## HfSn3O6 (P4/mmm): setting the volume per atom by way of the pressure

For HfSn3O6 (P4/mmm), where does the volume per atom hit 13.34 Å³, to within 0.03 Å³, as we vary the pressure? We find out with PBEsol in VASP 6.6.1. What we have to work with is a fixed set of settings, namely 0, 2, 4 and 6 GPa.

Our opening run at 0 GPa yields 13.55 Å³. The value so far is too high, and since pressure lowers the volume per atom, the next setting to try is 2 GPa, which gives 13.40 Å³. The last step helped but fell short, so the next run is at 6 GPa, further along. It gives 13.12 Å³. The results at 2 GPa and 6 GPa bracket the target. Running at 4 GPa, between the two, gives 13.26 Å³. Here the search ends without a setting that works. The target of 13.34 Å³ lies between the results for 2 GPa and 4 GPa, which are neighbours among the available settings, but neither result is within the tolerance. The closer of the two is 2 GPa, with 13.40 Å³, and a straight line between the two results would reach the target at about 2.9 GPa.